At which strain along [010] under uniaxial stress does the uniaxial stress of SrCuO2 (Cmcm) reach 2.872 GPa, within 0.300 GPa? Calculations with r2SCAN in the unnamed plane-wave code answer this. Calculations are available only at the following settings: -2, -1, +1 and +2 %.

The first run, at -1 %, gives -1.276 GPa. The value so far is too low. Since more stretching needs more tensile stress, the next setting lies on the side that corrects this, and it is +1 %. It gives 1.304 GPa. The last two runs, joined by a straight line, point to roughly +2.2 %. At +2 %, the nearest available setting, the result is 2.672 GPa. That is within the tolerance, and the search stops here.

The table below lists every run described above, in the order in which it was made.

```
strain (%)  uniaxial stress (GPa)
-1                         -1.276
1                           1.304
2                           2.672
```